This section determines the pressure for which AlGa2InSb4 (Cm) attains a density of 5.24 g/cm³, to within 0.03 g/cm³, using PBE calculations in GPAW. The calculations are possible at the settings 0, 1.5, 3, 4.5 and 6 GPa and at no others.

Starting at 6 GPa, the calculation returns 5.64 g/cm³.
Pressure raises the density, as is known from physics. With the current value too high, this fixes the side on which the next setting lies, and 4.5 GPa was therefore run. Its result was 5.52 g/cm³.
A straight line through the last two results reaches the target at about 1.0 GPa. The nearest available setting is 1.5 GPa, which gives 5.23 g/cm³.
With this result the target of 5.24 g/cm³ is met within the tolerance, and the search ends.